Task: find which of 11 crystals that contain phosphorus had a transverse speed of sound of 3.013 km/s, within 0.090 km/s. The transverse speed of sound was calculated with LDA in CP2K, one candidate at a time. The table below records the volume per atom of the candidates, taken from earlier calculations.

| candidate | volume per atom (Å³) |
|---|---|
| B4SbAsP2 (Pmm2) | 13.17 |
| Al2AsP (P3m1) | 21.14 |
| AlIn2P3 (P3m1) | 23.19 |
| ScAlP2 (P3m1) | 22.38 |
| AlInP2 (P3m1) | 22.34 |
| Al4AsP3 (Pm-3m) | 16.18 |
| Zn2GePbP4 (I-4) | 20.82 |
| GaAlP2 (P3m1) | 19.87 |
| Al3P2N (I-4m2) | 16.07 |
| In4BAsP4 (Imm2) | 22.26 |
| BPS4 (I-4) | 17.77 |

Among crystals that contain phosphorus, a larger volume per atom had mostly gone with a lower transverse speed of sound in earlier results. The search was steered by this. Run 1 was on ScAlP2. The transverse speed of sound came to 2.540 km/s. To bring the value up toward the target, a smaller volume per atom was tried: Zn2GePbP4, at 20.82 Å³, which gave 2.948 km/s. Its result lay within the tolerance, so this was the crystal looked for. The search ended after two runs.